# Finding the biaxial strain in the (001) plane that gives Ba3ZrTi2O9 (Cmmm) a chosen volume per atom

Our goal: tune the biaxial strain in the (001) plane until the volume per atom of Ba3ZrTi2O9 (Cmmm) comes to 13.413 Å³, to within 0.020 Å³. Each run is a PBE calculation done in VASP. Keep in mind that runs are possible only at -2.4, -1.6, -0.8 and 0 %, and at no other setting.

First we try 0 %. The result is 13.709 Å³. The value so far is too high. We know that stretching a crystal usually gives it more volume, so the next setting should be on the side this points to. That is -0.8 %, and it gives 13.562 Å³.

The linear estimate from the last two runs is about -1.61 %. We take -1.6 %, the nearest setting we have, which gives 13.419 Å³. This result is close enough to the target of 13.413 Å³, which ends the search.